The aim was to find the strain along [110] under uniaxial stress that brings the band gap of TeO2 (P4_12_12) to 2.65 eV, within 0.01 eV. The calculations used PBE in GPAW. The geometries come from an earlier relaxation with PBEsol. The calculations are limited to -3.6, -2.4, -1.2 and 0 %.

The starting point was -3.6 %, which gave 2.59 eV. Starting at the limit of the range, the first run gave too low a value. The remaining settings all lie on one side of it. Of these, -1.2 % comes next. Its run gives 2.71 eV. From the last two runs, a linear estimate puts the target at about -2.4 %. The run at the nearest setting, -2.4 %, yielded 2.65 eV. This meets the tolerance. In total, the search required three runs.